Calculations with PBE+D3(BJ) in GPAW were run on 12 crystals that contain aluminium, one at a time, to find one whose Fermi velocity reached 11.06 ×10⁵ m/s within 0.40 ×10⁵ m/s. For each candidate the mean nearest-neighbour distance had been calculated before. The table gives these values.

| candidate | structure | mean nearest-neighbour distance (Å) |
|---|---|---|
| SrAlSi | P-6m2 | 2.7562 |
| AlSn | R-3m | 3.0848 |
| Al2Pb | I4/mmm | 2.9314 |
| AlAuPCl | R3m | 2.5054 |
| Al2BiSb | P4mm | 2.7949 |
| Al2AsN | P4/mmm | 2.3612 |
| AlCuAsI | R3m | 2.5073 |
| AlSn | C2/m | 2.8107 |
| AlSn | WC type | 2.8983 |
| AlCu | Pmmn | 2.5046 |
| AlAuPI | R3m | 2.6306 |
| Al2Cd | I4/mmm | 2.8504 |

Previous results for crystals that contain aluminium had shown that the Fermi velocity was mostly higher where the mean nearest-neighbour distance was larger. This was used to pick candidates. A first calculation on Al2AsN gave a Fermi velocity of 3.74 ×10⁵ m/s. Since the value was too low, the next candidate needed a larger mean nearest-neighbour distance. Al2BiSb, at 2.7949 Å, was run and gave 4.67 ×10⁵ m/s. The last result was below the target. Next was AlSn (R-3m), chosen for its larger mean nearest-neighbour distance of 3.0848 Å, and it gave 14.12 ×10⁵ m/s. From a straight line through the last two points, the target lay at a mean nearest-neighbour distance of about 2.9909 Å. Al2Pb, at 2.9314 Å, was the closest match left, and it gave 11.31 ×10⁵ m/s. Done: Al2Pb, at 11.31 ×10⁵ m/s, met the target after four runs in all.